## Finding the thickness of a hydrogen-capped film with (001) faces that gives Ge (P4_32_12) a target electron affinity

The question here is at which thickness of a hydrogen-capped film with (001) faces the electron affinity of Ge (P4_32_12) reaches 3.81 eV, within 0.03 eV, and we answer it with PBE calculations in VASP 6.6.1. Only the settings 3.6, 5.3, 7.1 and 8.9 Å are available for runs, so the search is limited to these.

The first run, at 3.6 Å, gives 3.08 eV. The first run used the setting at the very end of the range, and its result came out too low. That leaves only the settings on one side of it, so the next run used 7.1 Å, which gave 3.75 eV. Since the last run approached the target without reaching it, we move on to 8.9 Å and obtain 3.83 eV. This lies within the tolerance of the target, so the search ends here, after three runs.